Here the pressure is varied until the calculated mean nearest-neighbour distance of Ba2Bi2O5 (P2_1/c) lies within 0.0008 Å of 2.2385 Å. All runs use SevenNet-l3i5 in SevenNet. The available settings are 0, 1.5, 3 and 4.5 GPa, and runs at any other setting are not possible.

The search begins at 0 GPa, where the calculation gives 2.2449 Å.
The value obtained so far is too high. Because pressure usually brings the atoms closer together, the search moves to 3 GPa, which gives 2.2326 Å.
A straight line through the last two runs reaches the target at about 1.6 GPa. The nearest available setting is 1.5 GPa, which gives 2.2382 Å.
The result is within the tolerance, so the workflow accepts it and stops the search.